Our target is a minimum direct gap of 2.626 eV, with a tolerance of 0.300 eV. The candidates are 15 crystals that contain aluminium. We compute their minimum direct gaps one by one with HSE06 in VASP 6.6.1. Before these calculations, all structures had been relaxed with PBEsol.

We already have the mean atomic mass for each crystal. It is shown in the table.

| candidate | structure | mean atomic mass (u) |
|---|---|---|
| BaAlSiH | P3m1 | 48 |
| Al2BAs3 | P3m1 | 48 |
| LiAlO2 | R-3m | 16 |
| Al3BiO6 | R3 | 39 |
| ScAl2GaO6 | P-3m1 | 26 |
| Al3InAs4 | P-43m | 62 |
| Ba3TiAl2O8 | Cm | 46 |
| ScAlIn2N4 | R3m | 45 |
| Al3GaSb3P | Cm | 68 |
| K2NaAlF6 | Fm-3m | 24 |
| Y2AlGaO6 | R3 | 37 |
| Cs2AlInH6 | Fm-3m | 41 |
| AlIn3N4 | P3m1 | 53 |
| Sc2Al2GaSb5 | Imm2 | 82 |
| AlAgSe2 | I-42d | 73 |

Earlier results for crystals that contain aluminium show a trend. Those with a higher mean atomic mass mostly have a smaller minimum direct gap. We use this to guide the choice.

We start with AlAgSe2. The calculation gives 2.253 eV.

The last result lies below the target. We pick Al3GaSb3P, since its mean atomic mass of 68 u is lower. Its result is 1.147 eV.

With Al3GaSb3P, the search took a step backwards. The mean atomic mass is evidently not the only influence. We keep searching. We are below the target. We therefore move to a lower mean atomic mass. The candidate Al3InAs4 has 62 u and gives 2.191 eV.

A linear estimate from the last two results suggests a mean atomic mass of about 60 u. Among those left, AlIn3N4 is nearest, at 53 u. Its result is 1.295 eV.

The result for AlIn3N4 moved away from the target. This goes against the rule of thumb. Clearly the mean atomic mass is not all that counts. We continue the search. We are below the target. We therefore move to a lower mean atomic mass. The candidate ScAlIn2N4 has 45 u and gives 2.810 eV.

This is within the tolerance. So this crystal is the one we were looking for.